To find the share of O replaced by S that brings the density of PbO (Pbcm) to 7.65 g/cm³ (within 0.10 g/cm³), a series of rVV10 calculations was run in the unnamed plane-wave code. Only the following settings can be checked: 0, 25, 50, 75 and 100 %.

At 25 %, the starting point, the result is 8.21 g/cm³. A second point is needed to find the direction, as the value is too high. At 50 % it is 7.64 g/cm³. The result meets the target (7.65 g/cm³) within tolerance. Search complete.